## Tuning the strain normal to the plane of Al2Ga4SbAs4P (C2) by biaxial strain in the (001) plane

Using UPET with PET-MAD-S 1.6+D3(BJ), I looked for the biaxial strain in the (001) plane at which the strain normal to the plane of Al2Ga4SbAs4P (C2) came to 1.8 %, allowing a deviation of 0.2 %. Runs were possible at -2, -1, +1 and +2 % and at no other settings.

At +2 %, the first result was -1.9 %. Since a crystal that is stretched in a plane usually gets thinner across it and the current value was too low, the next run went to +1 %. That run gave -0.9 %. A linear estimate from the previous two points gave about -1.7 %. I ran the nearest available setting, -2 %, which gave 1.9 %. With that run inside the tolerance, the search was complete after three runs.